Search among crystals that contain selenium for a target Young's modulus

Using PET-OMat-S+D3(BJ) in UPET 0.3.1, we calculate the Young's modulus of 12 crystals that contain selenium one by one until one reaches 58 GPa within 2 GPa. Known volume per atom of the candidates, from earlier calculations:

| candidate | structure | volume per atom (Å³) |
|---|---|---|
| ZrSnSe2S2 | Pm | 23.884 |
| Zn2BeSe2S | Imm2 | 19.504 |
| In8Se5S3 | Pm | 28.323 |
| GaIn3Se2S2 | Pm | 26.475 |
| Mn2Cd4Te3Se3 | Pm | 30.097 |
| Mo4Te3Se4S | P3m1 | 21.005 |
| WMo3Se2S6 | P-6m2 | 18.055 |
| BiSbTeSeS | Cm | 28.583 |
| GeSn3Se6S2 | P-3m1 | 23.985 |
| Cd6SeS5 | P-62m | 20.795 |
| Bi2Sb2Te3Se3 | Cm | 30.044 |
| In4Sb4Te10SeS | P1 | 29.681 |

In earlier results for crystals that contain selenium, the Young's modulus is mostly lower where the volume per atom is larger. This is used to pick candidates.

Starting with GaIn3Se2S2, we obtain a Young's modulus of 41 GPa. The value falls short, so we choose a smaller volume per atom. ZrSnSe2S2, with 23.884 Å³, gives 50 GPa. Linear estimate from the last two results: volume per atom about 21.581 Å³. Nearest remaining: Mo4Te3Se4S, with 21.005 Å³, giving 82 GPa. The search has ended without a match. The results so far and the search rule put the wanted volume per atom between 21.005 Å³ and 23.884 Å³, but no untried candidate falls in that range. The closest result came from ZrSnSe2S2, with 50 GPa.